We seek the biaxial strain in the (110) plane for which the calculated density of GaAlAs2 (P-4m2) equals 4.252 g/cm³ within 0.010 g/cm³. All runs use PBE in VASP 6.6.1. The admissible settings are -3, -1.5, 0, +1.5 and +3 %, and no values between them are computed.

The search starts at 0 %. The result there is 4.328 g/cm³. Result so far: too high. Physical basis for the next step: stretching a crystal usually lowers its density. Next setting: +1.5 %, giving 4.258 g/cm³. Since this value is within the tolerance, no further run is needed. In total, the search took two runs.